The question here: at what strain along [11-20] under uniaxial stress does the uniaxial stress of BN (P6_3/mmc) reach -9.42 GPa, within 2.00 GPa? We answer it with GFN1-xTB calculations in tblite 0.8.0. Calculations can be done at -2.4, -1.2, +1.2 and +2.4 % and at no other settings.

Our first calculation is at +2.4 %, and it gives 17.58 GPa. So far the result is too high. We know that more stretching needs more tensile stress. That points us to -1.2 %, and this run gives -9.55 GPa. That meets the target, so we stop after two runs. If we interpolate between the runs, the value hits -9.42 GPa exactly at roughly -1.18 %.